Problem: find a crystal among 10 crystals that contain chlorine with a mean nearest-neighbour distance of 2.43 Å, within 0.05 Å. Method: calculate the mean nearest-neighbour distance with PET-MAD-S 1.6+D3(BJ) in UPET, candidate by candidate. Below, each candidate is listed with its mean atomic mass, which is known beforehand.

```
candidate   structure  mean atomic mass (u)
InTeCl         P6_3mc                 92.62
CuCl        CsCl type                 49.50
HgH4C3NCl2        P-1                 29.60
ZrCl4            P2/c                 46.60
TiBr2Cl2         Cmmm                 55.71
HCl            Cmc2_1                 18.23
Li4I3Cl         Pm-3m                 55.49
Zr2Br5Cl3          P1                 68.83
ZrHfN2Cl2         R3m                 61.44
HfTiCl8            P2                 51.00
```

Among crystals that contain chlorine, a higher mean atomic mass mostly goes with a larger mean nearest-neighbour distance, according to earlier results. We use this to choose the next candidate.

1. For the first candidate, CuCl, the calculation gives 2.73 Å.
2. Too high. A lower mean atomic mass should help, so the next candidate is HgH4C3NCl2, with a mean atomic mass of 29.60 u. It gives 1.49 Å.
3. A linear estimate based on the last two results points to a mean atomic mass of about 44.69 u. We take ZrCl4, whose mean atomic mass of 46.60 u is closest among those left, and get 2.40 Å.

Its value matches the target of 2.43 Å within the tolerance, and the search stops after three runs.